Finding the biaxial strain in the (001) plane that sets the band gap of MgSiP2 (I-42d)

The goal is a band gap of 1.500 eV for MgSiP2 (I-42d), within 0.020 eV. We vary the biaxial strain in the (001) plane and calculate with PBE in VASP. Calculations are available only at -1.5, 0, +1.5 and +3 %.

We start at +1.5 %. This gives 1.247 eV.

Too low so far. With one run, the way is unclear. We test -1.5 %, which gives 1.509 eV. This value is close enough to 1.500 eV. The search is complete after two runs.